# Volume per atom of CoNi3 (Cu3Au type) as a function of share of Ni replaced by Pt

We look for the share of Ni replaced by Pt at which CoNi3 (Cu3Au type) has a volume per atom of 13.649 Å³, within 0.200 Å³. The runs use HSE06 in the unnamed plane-wave code. Runs can be carried out at 0, 66.7, 83.3 and 100 % and at no other setting.

First run: 100 %, result 14.632 Å³.

The first run lies at a limit of the range, and its result is too high. Only one direction is left. The run at 83.3 % gives 14.242 Å³.

The linear estimate from the last two runs is about 58 %. The next run is at the nearest setting, 66.7 %, and gives 13.726 Å³.

The result lies within the tolerance, and the search stops here, after three runs.

For reference, the runs are tabulated here in the order in which they were carried out.

```json
[
  {"share replaced (%)": 100, "volume per atom (Å³)": 14.632},
  {"share replaced (%)": 83.3, "volume per atom (Å³)": 14.242},
  {"share replaced (%)": 66.7, "volume per atom (Å³)": 13.726}
]
```